## Finding the pressure that gives AlGaIn2N4 (P3m1) a target band gap

Target: a band gap of 0.67 eV for AlGaIn2N4 (P3m1), within 0.01 eV. The pressure is varied in PBE runs with VASP 6.6.1. Settings are limited to 0, 3, 6, 9 and 12 GPa.

First run at 0 GPa: 0.53 eV. The opening run took the outermost setting and fell short of the target. This leaves a single direction open. Moving to 3 GPa gives 0.60 eV. The linear estimate from the last two runs is about 6.0 GPa, so the next run is at 6 GPa, the nearest setting: 0.65 eV. The step helped but was too small, so 9 GPa is tried next and gives 0.71 eV. Between the neighbouring settings 6 GPa and 9 GPa the result crosses the target 0.67 eV, yet both miss the tolerance. 6 GPa is the closest, at 0.65 eV, and a straight line between the two results meets the target at roughly 7.0 GPa.